The question is at which pressure the change in volume per atom of Li3SeS2 (P4/mmm) comes to -17.918 %, within 0.700 %. It was answered by calculations with PBEsol using CP2K. Calculations can be performed only at the following settings: 5, 10, 15 and 20 GPa.

The first run, at 10 GPa, gave -13.519 %. The result exceeds the target. Since one run cannot indicate the direction, a further run was made at 20 GPa, which yielded -21.228 %. A straight line through the last two runs reaches the target at about 15.7 GPa. The nearest available setting, 15 GPa, gave -17.781 %. As this falls within the tolerance, no further settings were examined.